# A hunt through sheets that contain selenium for a given effective electron mass

Candidate by candidate, rev-vdW-DF2 calculations in CP2K test 8 sheets that contain selenium for an effective electron mass within 0.01 mₑ of 0.11 mₑ.

Each candidate's minimum direct gap comes from earlier calculations and appears in the table below.

<table>
<tr><th>candidate</th><th>form</th><th>minimum direct gap (eV)</th></tr>
<tr><td>CdPSe3</td><td>2 layers</td><td>1.36</td></tr>
<tr><td>GeSb2Te3Se</td><td>single layer</td><td>0.76</td></tr>
<tr><td>WMoSe3S</td><td>2 layers</td><td>1.53</td></tr>
<tr><td>PbBi2Se4</td><td>2 layers</td><td>0.50</td></tr>
<tr><td>W2MoSe3S3</td><td>single layer</td><td>1.66</td></tr>
<tr><td>GaSe</td><td>single layer</td><td>1.96</td></tr>
<tr><td>Ge2SeS</td><td>single layer</td><td>1.50</td></tr>
<tr><td>W3Se2S4</td><td>single layer</td><td>1.82</td></tr>
</table>

In earlier results for sheets that contain selenium, candidates whose minimum direct gap is larger mostly have an effective electron mass that is larger. This guides which one the search tries.

We begin with Ge2SeS, which gives 0.30 mₑ. That is too high, so we pick a crystal with a smaller minimum direct gap: CdPSe3, with 1.36 eV. It gives 0.14 mₑ. To bring the value down, we try GeSb2Te3Se, with a minimum direct gap of 0.76 eV, which is smaller. It returns 0.11 mₑ. With that, the search finds its crystal and ends.